## Screening crystals that contain selenium for a target bulk modulus

The search covers 9 crystals that contain selenium and stops at one whose bulk modulus is 45.1 GPa, within 2.0 GPa. Calculations use PBEsol+D3 in GPAW, one candidate per run. For each candidate, the mean nearest-neighbour distance is already known from earlier calculations:

```
candidate,structure,mean nearest-neighbour distance (Å)
BeSe,rock salt,2.4223
GeSeS,P3m1,2.4633
Mg3ZnSe4,P-43m,2.4781
Zn3Te2Se,I-4m2,2.5197
BeSe,wurtzite,2.2099
BeSe,NiAs type,2.4235
Cd3Te2Se,I-4m2,2.6954
BeSe,zinc blende,2.2114
Ba4SeS3,Pm-3m,3.1835
```

Among crystals that contain selenium, a larger mean nearest-neighbour distance mostly goes with a lower bulk modulus, according to earlier results. This guides the choice of candidates.

The search starts with BeSe (zinc blende), which gives 81.8 GPa.

To lower the result, the search moves to a larger mean nearest-neighbour distance, choosing Zn3Te2Se (2.5197 Å). Its result is 59.4 GPa.

Drawing a straight line through the last two results places the target near a mean nearest-neighbour distance of 2.7165 Å. Next is Cd3Te2Se (2.6954 Å), which gives 49.8 GPa.

Since the value is above the target, a crystal with a larger mean nearest-neighbour distance is chosen next. This is Ba4SeS3, at 3.1835 Å, and it gives 45.6 GPa.

That is within the tolerance, which ends the search with this crystal.